A search over pressure for a chosen volume per atom of Nb (bcc)

This search concerned the pressure needed for Nb (bcc) to reach a volume per atom of 17.329 Å³, within 0.040 Å³. The volume per atom was calculated with EAM, using LAMMPS 22 Jul 2025. Runs were possible at 0, 2, 4, 6 and 8 GPa and at no intermediate or further settings.

Starting at 0 GPa, the first result was 18.098 Å³. At this stage the result was too high. It is known that pressure lowers the volume per atom, so the search moved to 4 GPa. There the value was 17.674 Å³.

Drawing a straight line through the last two results placed the target near 7.3 GPa. The closest setting available was 8 GPa, and it gave 17.302 Å³. The result lay within the tolerance of the target, so the search for 17.329 Å³ was complete after three runs.